ZnO (wurtzite): finding the biaxial strain in the (0001) plane that gives a chosen density

For ZnO (wurtzite), the density depends on the biaxial strain in the (0001) plane. Runs with Tersoff in LAMMPS are used to find where it equals 5.673 g/cm³, within 0.006 g/cm³. The available runs are limited to -1, -0.5, 0, +0.5 and +1 %.

The first run, at +0.5 %, gives 5.701 g/cm³. The value so far is too high. It is known that stretching a crystal usually lowers its density. The next setting is therefore +1 %, on the side this points to. It gives 5.672 g/cm³. The result falls within the tolerance around the target. The search is complete after two runs. An interpolation between the runs places the exact value of 5.673 g/cm³ near +0.983 %.